This search covers 8 films with (10-10) faces. The target is an ionisation energy of 5.711 eV, within 0.070 eV, and each candidate gets its own HSE06 run in the unnamed plane-wave code. The relaxed structures come from r2SCAN. Here is the band gap of each candidate, taken from earlier calculations.

```
candidate	crystal structure	film	band gap (eV)
GaIn5N6(10-10)	P31m	15.6 Å	1.18
ThNa2F6(10-10)	P-62m	5.2 Å	8.11
Ge(10-10)	P6_3/mmc	13.9 Å, H-capped	1.24
In6SbAs2P3(10-10)	P31m	13.0 Å	1.45
CdCN2(10-10)	R-3m	6.1 Å	1.61
AlP(10-10)	wurtzite	13.4 Å	2.48
Sc2InN3(10-10)	P-3m1	8.4 Å	0.79
MoBiF6(10-10)	R-3	4.9 Å	3.16
```

We use a trend from earlier results for films with (10-10) faces: where the band gap is larger, the ionisation energy is mostly higher.

1. The first candidate is ThNa2F6(10-10). Its ionisation energy comes out as 9.076 eV.
2. The value is above the target. We move to a smaller band gap and try AlP(10-10) (2.48 eV), which gives 6.160 eV.
3. A line through the last two points suggests a band gap of roughly 1.61 eV. Among those left, CdCN2(10-10) is closest at 1.61 eV and gives 5.889 eV.
4. Fitting a straight line to the last two results points to about 1.04 eV in band gap. Among those left, GaIn5N6(10-10) is nearest with 1.18 eV. Its result is 5.685 eV.

This is the crystal we wanted. We stop here.